This memo tracks a search: for Zr2N2O (I4/mmm), what share of Zr replaced by Ti brings the volume per atom to 14.836 Å³ within 0.200 Å³? Each run uses LDA in CP2K. The settings available for runs are 0, 25, 50, 75 and 100 %, and only those.

First up is 25 %, giving 16.266 Å³.

Too high so far. One run is not enough to know which way to go, so a second one at 75 % follows, giving 14.485 Å³.

We now have the target bracketed by 25 % and 75 %. Next is 50 %, between them, giving 15.358 Å³.

Neither 50 % nor 75 % gets within the tolerance, although the target of 14.836 Å³ lies between their results. The closer of the two is 75 % (14.485 Å³). Drawing a straight line between them, the target would be reached at roughly 65 %.

For reference, here are all the runs described above, in the order they were made:

```
share replaced (%)  volume per atom (Å³)
25                                16.266
75                                14.485
50                                15.358
```